The aim is to find, among 11 crystals of space group Pm-3m, one with an effective electron mass of 0.40 mₑ, within 0.01 mₑ. We calculate the effective electron mass for one candidate at a time with r2SCAN in VASP 6.6.1. All geometries were relaxed with PBEsol first, and the values here were calculated on those. The table below lists the band gap of each candidate, as found in earlier calculations.

```
candidate  band gap (eV)
Ca4SO3              3.36
Cs3LiBr4            4.18
CaPb3Se4            0.58
Mg3NCl3             3.16
Ba3MgS4             1.34
Ca4S3O              2.65
Ca3PbSe4            1.29
CsLi3Br4            3.73
KNa3I4              4.33
Na4IF3              5.33
K3NaI4              4.32
```

For crystals of space group Pm-3m, earlier results point to a rule: a larger band gap usually means a larger effective electron mass. That guides the choice of candidates.

Starting with Ca3PbSe4, we get 0.15 mₑ. The result is below the target, so the next candidate should have a larger band gap. Cs3LiBr4, with 4.18 eV, comes out at 0.47 mₑ. A linear estimate from the last two results points to a band gap of about 3.55 eV. The closest remaining candidate is CsLi3Br4, at 3.73 eV, and it gives 0.40 mₑ. That fits, so the search stops with this crystal.